The following question is considered: at which pressure is a density of 5.395 g/cm³ obtained for Zn3AlInO6 (R3m), within 0.020 g/cm³? It is answered by calculations with PET-OMat-S in UPET. The settings open to calculation are restricted to 0, 2.5, 5, 7.5 and 10 GPa.

The starting point is 7.5 GPa, for which 5.565 g/cm³ is found. The value obtained so far is too high. Since pressure raises the density, the next run is made at 5 GPa, which gives 5.476 g/cm³.

A straight line through the last two runs reaches the target at about 2.7 GPa. The nearest available setting is 2.5 GPa, which gives 5.383 g/cm³. The tolerance is thereby met, and no further runs are needed.

The complete set of runs discussed above is given in the table that follows, arranged in the order of execution.

```
pressure (GPa)	density (g/cm³)
7.5	5.565
5	5.476
2.5	5.383
```